### Dependence of the volume per atom of Pt (fcc) on pressure

Calculations with PBE in Quantum ESPRESSO 7.5 were used to establish at which pressure the volume per atom of Pt (fcc) comes to 15.2 Å³, with a tolerance of 0.1 Å³. Of all conceivable settings, runs are possible only at 0, 1.5, 3 and 6 GPa.

At 0 GPa, the first calculation yielded 15.6 Å³. It is known that pressure lowers the volume per atom. Because the current value is too high, 1.5 GPa was chosen next, and it yielded 15.5 Å³. A straight line through the last two runs reaches the target at about 6.0 GPa. The nearest available setting, 6 GPa, gave 15.2 Å³. The target of 15.2 Å³ is thereby met within the tolerance, and the search was stopped.